**Which pressure gives PbS (rock salt) the lattice parameter a we want?**

Here the task is to tune the pressure until the lattice parameter a of PbS (rock salt) is 5.772 Å, within 0.010 Å. The runs are done with PBE in Quantum ESPRESSO 7.5. You can only run the calculation at the following settings: 0, 2, 4 and 8 GPa.

At 0 GPa, the first calculation gives 6.004 Å. We move to 4 GPa, since the value so far is too high and pressure usually shortens the lattice parameters. This run gives 5.873 Å. The linear estimate from the last two runs is about 7.1 GPa. Of the available settings, 8 GPa is nearest. It gives 5.772 Å. That is close enough to the target of 5.772 Å, and we stop after three runs.